Among 9 crystals of space group P422, one with a lattice parameter a of 5.4820 Å within 0.0300 Å is sought. Each candidate is calculated separately using PBEsol in the unnamed plane-wave code.

Known values of mean atomic mass for each candidate are given in the table.

```json
[
  {"candidate": "TaNbSe8", "mean atomic mass (u)": 91},
  {"candidate": "Ta8Ni3Pt", "mean atomic mass (u)": 152},
  {"candidate": "TaNbTe8", "mean atomic mass (u)": 129},
  {"candidate": "TaNbS8", "mean atomic mass (u)": 53},
  {"candidate": "V2BiSbO8", "mean atomic mass (u)": 47},
  {"candidate": "Ta8NiPt3", "mean atomic mass (u)": 174},
  {"candidate": "Al8Cu2PtIr", "mean atomic mass (u)": 61},
  {"candidate": "Ta8B3C", "mean atomic mass (u)": 124},
  {"candidate": "Ta8BC3", "mean atomic mass (u)": 125}
]
```

For crystals of space group P422, earlier results indicate that the lattice parameter a is mostly larger when the mean atomic mass is higher. This rule guided the next choice.

For the first candidate, Ta8NiPt3, the result is 6.3171 Å. The value exceeds the target. Next is Al8Cu2PtIr, whose mean atomic mass is lower, at 61 u. The result is 6.0619 Å. The value is above the target, and V2BiSbO8, with a lower mean atomic mass of 47 u, is tried next. It gives 5.5093 Å. The result matches the target of 5.4820 Å, so this is the crystal sought. The search took three runs.